At which pressure does the mean nearest-neighbour distance of ZrAl3 (I4/mmm) equal 2.806 Å, within 0.003 Å? PET-OMat-S calculations in UPET 0.3.1 are used to answer this. Runs are available at 0, 2, 4, 6 and 8 GPa and at no intermediate or further settings.

The first run, at 0 GPa, gives 2.841 Å.

It is known that pressure usually brings the atoms closer together. With the current value too high, this points to 4 GPa as the next setting. The run gave 2.805 Å. The result is within the tolerance, which ends the search. In total, two runs were needed.